Among 14 crystals of space group I4/mcm, we look for a bulk modulus of 230.68 GPa, to within 8.00 GPa, running r2SCAN in the unnamed code for one candidate after another. The volume per atom of each candidate is known from earlier calculations, as listed below.

```
candidate	volume per atom (Å³)
Ta2Co	15.29
CoMo2	13.83
NaGaTe2	29.13
In2Pt	20.49
Ta2Ni	15.45
V2Co	12.39
Al2Pt	16.06
PtPb2	23.81
RuGe2	15.51
CuIr2	13.60
Tl2Pt	22.58
In2Ni	18.51
Hf2Co	17.79
Ta2Pt	17.56
```

Among crystals of space group I4/mcm, earlier results show that a larger volume per atom mostly goes with a lower bulk modulus, and the choice follows this.

A first calculation, for Al2Pt, returns 145.78 GPa. That is too low, so a crystal with a smaller volume per atom is next: CuIr2, whose volume per atom is 13.60 Å³. It gives 272.90 GPa. Linear estimate: a volume per atom near 14.42 Å³. The closest remaining candidate is CoMo2 at 13.83 Å³, which yields 279.69 GPa. Against expectation, CoMo2 lands further from the target. Clearly volume per atom alone does not decide, and the search continues. Since the result exceeds the target, Ta2Ni follows, with a larger volume per atom of 15.45 Å³, and yields 231.31 GPa. This is the crystal that was looked for. It meets 230.68 GPa, and the search needed four runs.